Which of 12 crystals that contain zinc has a minimum direct gap of 5.36 eV, to within 0.10 eV? Candidates are calculated one after another with HSEsol in the unnamed code. The structural parameters on which these values rest were obtained in an earlier relaxation with PBEsol.

The values of the mean atomic mass, known beforehand for all candidates, are given in the table below.

\begin{tabular}{lrr}
\hline
candidate & structure & mean atomic mass (u) \\
\hline
Mg3Zn2S5 & I4/mmm & 36.40 \\
ZnSnO3 & R32 & 46.42 \\
Mg3Zn2CdO6 & P31m & 34.34 \\
K4ZnP2 & R-3m & 40.53 \\
ZnSnO2 & P3m1 & 54.02 \\
Zn3SeS2 & Imm2 & 56.54 \\
ZnPbS2 & R-3m & 84.17 \\
NaZnP & P6\_3mc & 39.78 \\
ScZnAlO4 & R3m & 28.76 \\
Mg5ZnO6 & P4/mmm & 23.57 \\
Zn2Sn5O7 & C2/m & 59.74 \\
Zn3Be2SeS4 & R3m & 42.14 \\
\hline
\end{tabular}

Among crystals that contain zinc, earlier results indicate that a higher mean atomic mass mostly goes with a smaller minimum direct gap. The choice of candidates follows this trend.

NaZnP is taken as the starting candidate, and its minimum direct gap is found to be 1.33 eV. With the value too low, Mg5ZnO6 is chosen next for its lower mean atomic mass of 23.57 u. The calculation returns 5.40 eV. The result is within the tolerance, and the search ends with this crystal.